# On the strain along [001] under uniaxial stress needed for a given volume per atom in Sc2Cd3SnO8 (Cm)

The question here is the strain along [001] under uniaxial stress at which Sc2Cd3SnO8 (Cm) attains a volume per atom of 14.086 Å³, within 0.006 Å³, and it is answered by calculations with r2SCAN in VASP. Runs could be performed at 0, +1, +2 and +3 % and at no other settings.

The first run, at 0 %, gives 13.959 Å³. Here the value was too low, and stretching a crystal usually gives it more volume. The next setting chosen on that basis was +1 %, giving 13.994 Å³. Drawing a straight line through the last two results puts the target near +3.6 %, so the next run is at +3 %, the closest setting available. It gives 14.088 Å³. The result falls within the tolerance, which concluded the search.

For reference, the following table gathers every run described above in the sequence in which it was made.

| strain (%) | volume per atom (Å³) |
|---|---|
| 0 | 13.959 |
| 1 | 13.994 |
| 3 | 14.088 |